The pressure required for a chosen lattice parameter a in AlIn (R-3m)

For AlIn (R-3m), which pressure brings the lattice parameter a to 3.0501 Å, within 0.0050 Å? Each trial is a PBEsol calculation in VASP. The available settings are 0, 2, 4 and 8 GPa. There are no runs at any other setting.

We start at 4 GPa. That gives 3.1000 Å. The value so far is too high. Since pressure usually shortens the lattice parameters, the next setting to try is 8 GPa, on the side that this points to. It gives 3.0531 Å. That is close enough to 3.0501 Å, within the tolerance, so the search ends after two runs.